At what strain along [11-20] under uniaxial stress does the volume per atom of SiSn (R3m) reach 28.003 Å³, within 0.020 Å³? Calculations with LAK in VASP answer this. Calculations can be run at -2.25, -1.5, -0.75 and 0 % and at no other settings.

The first calculation is done at 0 %. It gives 28.357 Å³. A value that is too high calls for a change of setting. It is known that stretching a crystal usually gives it more volume. This points to -0.75 %. With -0.75 %, the value is 28.235 Å³. The next setting comes from a straight line through the last two runs, which gives about -2.18 %. The nearest available choice is -2.25 %. The run there gives 27.991 Å³. That is within the allowed distance from 28.003 Å³. The search is complete.